Tuning the density of LaNbO4 (I4_1/a) by biaxial strain in the (001) plane

Goal: a density of 5.922 g/cm³ for LaNbO4 (I4_1/a), within 0.020 g/cm³, by choice of biaxial strain in the (001) plane. The runs are done with PBEsol in Quantum ESPRESSO. The choice of settings is limited to -3, -1.5, 0, +1.5 and +3 %.

The first run, at +1.5 %, gives 5.815 g/cm³. So far the result is too low. We know that stretching a crystal usually lowers its density. This points to -1.5 % as the next setting, which gives 6.011 g/cm³. Fitting a straight line to the last two results puts the target near -0.1 %. The run at 0 %, the nearest setting, gives 5.915 g/cm³. The deviation from the target of 5.922 g/cm³ is within the tolerance, so no further runs are needed.

For reference, the runs described so far appear below in the order they were made.

```
strain (%)  density (g/cm³)
1.5                   5.815
-1.5                  6.011
0                     5.915
```